This section looks for the biaxial strain in the (0001) plane that brings the volume per atom of Ca2BrN (R-3m) to 19.998 Å³ within 0.030 Å³. Each run is a PBEsol calculation in ABINIT. Calculations are limited to this set: 0, +0.75, +1.5 and +2.25 %.

Starting at 0 %, we obtain 19.775 Å³. A value that is too low has to be corrected, and because stretching a crystal usually gives it more volume, the correction means going to +1.5 %. That run gives 20.213 Å³. Fitting a straight line to the last two points gives about +0.76 %. The closest setting we can use is +0.75 %, with a result of 19.994 Å³. This value is close enough to the target, and we stop after three runs.

For reference, here are all of the runs in the order they were carried out.

```
strain (%)  volume per atom (Å³)
0                         19.775
1.5                       20.213
0.75                      19.994
```